**On the biaxial strain in the (001) plane needed for a given strain normal to the plane in CaMgHfGe2 (Cmmm)**

Which biaxial strain in the (001) plane gives CaMgHfGe2 (Cmmm) a strain normal to the plane of -0.767 %, within 0.200 %, is determined here by calculations with MACE-MPA-0 in MACE. Runs could be performed at -2, -1, +1 and +2 % and at no other settings.

The search begins at +2 %, which gives -1.662 %. The value so far was too low. Since a crystal that is stretched in a plane usually gets thinner across it, the next run moved to +1 %, which gave -0.846 %. The result falls within the tolerance, which concluded the search.